Films that contain tellurium: screening by ionisation energy

For 8 films that contain tellurium, the ionisation energy is not yet known. The crystal that reaches 5.31 eV, within 0.02 eV, is located by calculating the candidates successively with PBEsol in GPAW 26.7.0.

The table below gives, for each candidate, the band gap obtained in earlier calculations.

\begin{tabular}{lrrr}
\hline
candidate & crystal structure & film & band gap (eV) \\
\hline
NaGaTe2(101) & I4/mcm & 10.4 Å & 0.93 \\
SnPbTeS(11-20) & R3m & 8.6 Å & 0.80 \\
MgZnTe2(11-20) & R3m & 8.8 Å & 2.09 \\
Zn5Te4Se(100) & I-4 & 14.2 Å & 1.21 \\
CdPbTeSe(11-20) & P3m1 & 6.9 Å & 1.55 \\
Cd2TeSe(110) & – & 9 Å, Te at the surface & 1.22 \\
Hg2Pb3Te5(11-20) & – & 11 Å, Hg at the surface & 0.22 \\
CdSiTeC(11-20) & P3m1 & 7.7 Å & 0.41 \\
\hline
\end{tabular}

Among films that contain tellurium, a larger band gap has generally gone together with a higher ionisation energy in earlier results, and the search makes use of this. The first calculation concerns NaGaTe2(101), and the result is 4.95 eV. As the result falls short of the target, the next candidate should have a larger band gap. CdPbTeSe(11-20), with 1.55 eV, gives 5.01 eV. A larger band gap is called for, as the last value was too low. For MgZnTe2(11-20), with a band gap of 2.09 eV, the calculation gives 5.55 eV. The search ends without a match. From the results so far and the rule that guided the search, the wanted crystal should have a band gap between 1.55 eV and 2.09 eV. None of the untried candidates falls in that range. The closest result was that of MgZnTe2(11-20), at 5.55 eV.